Among 14 crystals with the rutile structure, I looked for one with a maximum zone-centre phonon frequency without LO shift of 525.1 cm⁻¹ within 50.0 cm⁻¹, calculating the maximum zone-centre phonon frequency without LO shift with PBEsol in VASP for one candidate at a time.

From earlier calculations, I compiled the mean nearest-neighbour distance of all candidates, as listed below.

```json
[
  {"candidate": "TeO2", "mean nearest-neighbour distance (Å)": 2.156},
  {"candidate": "K2O", "mean nearest-neighbour distance (Å)": 2.635},
  {"candidate": "FePb2", "mean nearest-neighbour distance (Å)": 2.575},
  {"candidate": "WO2", "mean nearest-neighbour distance (Å)": 1.969},
  {"candidate": "MgH2", "mean nearest-neighbour distance (Å)": 1.925},
  {"candidate": "OsS2", "mean nearest-neighbour distance (Å)": 2.310},
  {"candidate": "BeF2", "mean nearest-neighbour distance (Å)": 1.712},
  {"candidate": "IrSe2", "mean nearest-neighbour distance (Å)": 2.445},
  {"candidate": "BeH2", "mean nearest-neighbour distance (Å)": 1.566},
  {"candidate": "OsSe2", "mean nearest-neighbour distance (Å)": 2.435},
  {"candidate": "PbH2", "mean nearest-neighbour distance (Å)": 2.209},
  {"candidate": "CeO2", "mean nearest-neighbour distance (Å)": 2.245},
  {"candidate": "HfO2", "mean nearest-neighbour distance (Å)": 2.076},
  {"candidate": "VF2", "mean nearest-neighbour distance (Å)": 2.055}
]
```

I chose candidates using a trend seen in earlier results for crystals with the rutile structure: those with a larger mean nearest-neighbour distance mostly have a lower maximum zone-centre phonon frequency without LO shift.

I started the search with PbH2, whose maximum zone-centre phonon frequency without LO shift came out as 1068.2 cm⁻¹. The result lies above the target, which calls for a larger mean nearest-neighbour distance. I took K2O, at 2.635 Å, and its calculation gave 270.8 cm⁻¹. A linear estimate from the last two results places the target near a mean nearest-neighbour distance of 2.499 Å. The nearest remaining candidate is IrSe2, with 2.445 Å, which gave 285.2 cm⁻¹. With the result too low, I selected OsS2, which has a smaller mean nearest-neighbour distance of 2.310 Å. It yielded 520.1 cm⁻¹. With this result inside the tolerance, I identified this crystal as the one sought.